NbBiO4 (Cmmm): finding the pressure that gives the wanted density

The question here is which pressure brings the density of NbBiO4 (Cmmm) to 7.69 g/cm³, within 0.03 g/cm³. I ran PBEsol+SOC in the unnamed plane-wave code to find it. The available runs cover 0, 4, 8, 12 and 16 GPa and nothing in between.

The first run, at 4 GPa, gives 7.39 g/cm³. At this point the value was too low, and it is known that pressure raises the density. Following that, I tried 8 GPa, which gave 7.55 g/cm³. The linear estimate from the last two points is 11.5 GPa. I take 12 GPa as the nearest available setting. It gives 7.70 g/cm³. That is close enough, so no further runs were needed.